I looked for the biaxial strain in the (010) plane at which GeSn3O8 (Pmmm) has a volume per atom of 11.390 Å³, allowing 0.020 Å³ either way, and used rigid-ion Morse in LAMMPS for every run. The available settings are -1, -0.5, 0, +0.5 and +1 %. No runs are possible between or beyond these values.

I began with a run at -0.5 % and got 11.235 Å³.

At this point the result was too low. It is known that stretching a crystal usually gives it more volume, and that told me which side to search on. The next setting was 0 %, with a result of 11.318 Å³.

Drawing a straight line through the last two results, I expected the target near +0.43 %. The closest setting I could use was +0.5 %, which gave 11.400 Å³.

Since this lies within the tolerance, no further runs were needed. The search took three runs in total.